Searching crystals of space group Pm-3m for one with the wanted transverse speed of sound

Among 9 crystals of space group Pm-3m, the aim was to find one whose transverse speed of sound is 5.21 km/s, give or take 0.10 km/s. Each candidate was calculated in turn with r2SCAN, using VASP. Earlier calculations already give us the mean nearest-neighbour distance for every candidate, listed here:

```
candidate  mean nearest-neighbour distance (Å)
Ca3CdF8                                  2.354
K3SF                                     2.717
NbO                                      2.109
CaPb3F8                                  2.448
Sc3InN4                                  2.277
Zr3VC4                                   2.299
Ca3SiN                                   2.595
Ti3SnC                                   2.293
Zr3HfN4                                  2.284
```

I chose candidates with one trend in mind: in earlier results for crystals of space group Pm-3m, those with a larger mean nearest-neighbour distance tend to have a lower transverse speed of sound. First up was K3SF, at 2.72 km/s. The value falls short, which calls for a smaller mean nearest-neighbour distance. Zr3VC4, with 2.299 Å, gave 5.24 km/s. So this is the crystal in question, and the search ended after two runs.